# Mean nearest-neighbour distance of Al4Cu3Pt (P4/mmm) as a function of biaxial strain in the (001) plane

Task: find the biaxial strain in the (001) plane at which Al4Cu3Pt (P4/mmm) has a mean nearest-neighbour distance of 2.605 Å (tolerance 0.002 Å). Method: PET-MAD-S 1.6, in UPET. Runs can be made only at -1.5, 0, +1.5 and +3 %.

Run 1 (0 %): 2.590 Å. The value so far is too low. Since stretching a crystal usually moves its atoms apart, the next setting is +3 %, on the side this indicates. It gives 2.623 Å.

Estimate (straight line, last two runs): +1.4 %. Available setting closest to it: +1.5 %, with 2.606 Å. That meets the target of 2.605 Å within the tolerance, so no further run is needed.